We look for the thickness of a film with (10-10) faces at which Al3Cu2 (P-3m1) has a work function of 4.317 eV, within 0.010 eV. All runs use PBE in Quantum ESPRESSO 7.5. Calculations can be run at 3.6, 7.2, 10.8 and 14.4 Å and at no other settings.

The first run, at 14.4 Å, gives 4.611 eV. Since the first run, at an extreme setting, came out too high, settings on only one side are left. Next: 7.2 Å, giving 4.428 eV. The change went the right way but not far enough. Moving on to 3.6 Å gives 4.315 eV. The result meets the target of 4.317 eV within tolerance, and the search is complete.

The table lists every run above in the order it was made.

```
thickness (Å),work function (eV)
14.4,4.611
7.2,4.428
3.6,4.315
```